We search 14 crystals of space group I-42m for a band gap of 1.15 eV, within 0.20 eV, calculating one candidate after another with PBEsol as implemented in SIESTA.

Earlier calculations give the volume per atom of each candidate, as listed below.

| candidate | volume per atom (Å³) |
|---|---|
| CaAg2SiO4 | 13.25 |
| AlGaCu2S4 | 18.38 |
| Cu2HgSnSe4 | 24.40 |
| SrCaTi2O6 | 11.47 |
| Zr3SnO8 | 11.34 |
| Al4GeSb2Se | 26.84 |
| Li3VO4 | 10.69 |
| Al4CSN2 | 12.78 |
| CaLi2SiO4 | 10.19 |
| Na2SrGeS4 | 23.60 |
| LuYAl2O6 | 9.95 |
| Cu2ZnSnSe4 | 23.40 |
| Cu2GeO4 | 11.67 |
| CdCu2GeTe4 | 28.87 |

Earlier work on crystals of space group I-42m suggests a helpful rule for them: where the volume per atom is larger, the band gap is mostly smaller. This guides the choice.

Our first calculation, for Cu2HgSnSe4, yields 0.00 eV. That is too low, so we turn to a crystal with a smaller volume per atom: AlGaCu2S4, whose volume per atom is 18.38 Å³. It gives 1.03 eV. That makes it the crystal the search was after, and it ends after two runs.